Using PBEsol in the unnamed code, we search 13 crystals that contain vanadium for one with a formation energy of −1.12 eV/atom, allowing a deviation of 0.07 eV/atom. Candidates are calculated one at a time.

Here are the candidates with their mean atomic mass, which is known in advance.

| candidate | mean atomic mass (u) |
|---|---|
| YVO4 (I4_1/amd) | 33.97 |
| V3MoC2 (P-3m1) | 45.47 |
| Ti2VMo2N5 (R3m) | 40.86 |
| VRuSi (P31m) | 60.03 |
| V2GaC (P6_3/mmc) | 45.90 |
| V2Ni2N (P4/mmm) | 46.66 |
| VPO4 (Cmmm) | 24.32 |
| VAgSe2 (R-3m) | 79.19 |
| VCuHI2 (P2/m) | 73.86 |
| NbV3N4 (P4/mmm) | 37.72 |
| LiVP3HO10 (C2) | 19.49 |
| VMn (CsCl type) | 52.94 |
| TaNbV2C4 (P4/mmm) | 52.97 |

For crystals that contain vanadium, a higher mean atomic mass has mostly gone together with a higher formation energy in earlier results, and this helps us decide which candidate to try.

We begin with LiVP3HO10. Its formation energy comes out as −2.13 eV/atom. That is too low. Moving to a higher mean atomic mass, we take NbV3N4, whose mean atomic mass is 37.72 u. Its result is −1.13 eV/atom. With a result this close to −1.12 eV/atom, this crystal is the answer, found after two runs.